Question: which of 11 crystals that contain niobium has a formation energy of −0.80 eV/atom, within 0.02 eV/atom? The formation energy is calculated with r2SCAN-L in VASP 6.6.1, one candidate at a time. Known mean atomic mass of the candidates:

```
candidate              mean atomic mass (u)
TiNbC2 (R-3m)                          41.2
NbVC2 (R-3m)                           42.0
ScNbC2 (R-3m)                          40.5
Nb3AlCu2 (P4/mmm)                      72.1
NbInPt (half-Heusler)                 134.3
TiNb2Si2 (P4/mbm)                      58.0
NbPt (Pmma)                           144.0
TaNb3C4 (Pm-3m)                        63.5
Nb3Pt (Pm-3n)                         118.4
TaNbCN (Pmm2)                          75.0
NbGaPt (half-Heusler)                 119.2
```

The selection uses a trend seen in earlier results for crystals that contain niobium: a higher mean atomic mass mostly comes with a higher formation energy.

First, Nb3AlCu2 is calculated, giving −0.07 eV/atom. The value is above the target. The next candidate, ScNbC2, has a lower mean atomic mass (40.5 u) and gives −0.79 eV/atom. This crystal satisfies the tolerance for the target value −0.80 eV/atom, which ends the search after two runs.